The question is at which biaxial strain in the (001) plane the strain normal to the plane of MnFe2Ni9 (P4/mmm) reaches −0.549 %, within 0.100 %, and MACE-MPA-0 calculations in MACE 0.3.16 are used to find it. Runs are only possible at -1, -0.5, +0.5 and +1 %, so the answer has to come from one of those settings.

At −0.5 %, the first result is 0.525 %. At this point the result is too high. We know that a crystal that is stretched in a plane usually gets thinner across it, so the search moves to +0.5 %, and that run gives −0.542 %. That is within the tolerance of the target, so the search stops here.